Choosing the biaxial strain in the (0001) plane for a desired mean nearest-neighbour distance in In2S3 (R-3m)

This section determines the biaxial strain in the (0001) plane for which In2S3 (R-3m) attains a mean nearest-neighbour distance of 2.5678 Å, to within 0.0010 Å, using r2SCAN+rVV10 calculations in VASP 6.6.1. Runs can be carried out only at -1.5, -0.75, 0, +0.75 and +1.5 %, so the answer has to be found among these settings.

The first calculation, at +0.75 %, gives 2.5827 Å.

So far the value is too high. Since stretching a crystal usually moves its atoms apart, the next setting should lie on the side that corrects this, and -0.75 % was chosen. It gave 2.5680 Å.

With this result the target of 2.5678 Å is met within the tolerance, and the search ends.